Here is how I found the biaxial strain in the (0001) plane at which Si5Ge (P3m1) has a strain normal to the plane of -0.26 %, to within 0.06 %. All runs were done with PBE in GPAW. Runs are possible only at -2, -1, +1 and +2 %, so that is the set of settings to choose from.

My starting point was +2 %, and the result there was -0.55 %.

The value so far was too low, and since a crystal that is stretched in a plane usually gets thinner across it, the next setting had to lie on the side that corrects this. I chose -1 %, which gave 0.32 %.

From a linear estimate based on the last two runs, the target should lie near +1.0 %, so I went to the nearest available setting, +1 %, and got -0.29 %.

Since this lies within the tolerance, the search was complete after three runs.